Which of the 11 crystals of space group C2/m has a formation energy of -1.561 eV/atom, to within 0.080 eV/atom? Calculations with PBEsol in VASP answer this, taking one candidate at a time.

Values of mean atomic mass, already known for all candidates, are as follows.

```
candidate   mean atomic mass (u)
NaAl3Ag2O6                 34.64
Rb2TeO3                    57.76
NbCuSe3                    78.67
CdPb4Te5                  157.92
Ga2In2GeO8                 43.82
TiMnSi2Pb2                 95.56
Hf2Zn2GeO8                 52.95
TaSbO                     106.24
TiVSi4                     35.19
TiRuBi2O6                  66.29
FeCo6Pt7                  126.79
```

For crystals of space group C2/m, earlier results indicate that the formation energy is mostly higher where the mean atomic mass is higher. The search uses this as a guide.

Calculation begins with CdPb4Te5, which gives -0.344 eV/atom. The result exceeds the target. The next candidate has a lower mean atomic mass: TaSbO (106.24 u), giving -0.936 eV/atom. A linear estimate gives about 51.68 u for the mean atomic mass required. Among the candidates not yet calculated, Hf2Zn2GeO8 is closest at 52.95 u. Its result is -2.408 eV/atom. From a straight line through the two latest results, the mean atomic mass sought is about 83.61 u, so NbCuSe3, whose mean atomic mass of 78.67 u is nearest among those remaining, is calculated next. It gives -0.367 eV/atom. A straight line through the last two results puts the target at a mean atomic mass of about 63.62 u. Of the crystals left, TiRuBi2O6 comes nearest, with 66.29 u, and gives -1.516 eV/atom. The target of -1.561 eV/atom is met by TiRuBi2O6, at -1.516 eV/atom, after five runs.